The electronic permittivity of ScGaN2 (R-3m) is to be brought to 8.980, within 0.010, by adjusting the biaxial strain in the (0001) plane. Each setting is calculated with PBE using VASP 6.6.1. Calculations are available only at the following settings: -1, -0.5, 0, +0.5 and +1 %.

Starting at +1 %, the result is 9.199. The first run was made at a setting at one end of the range, and its value was too high, so only settings on one side remain. The next run therefore uses 0 %, which gives 9.075. The last two runs, joined by a straight line, point to about -0.77 %. The nearest setting that can be used is -1 %, giving 8.978. This is within the tolerance, and the search ends after three runs.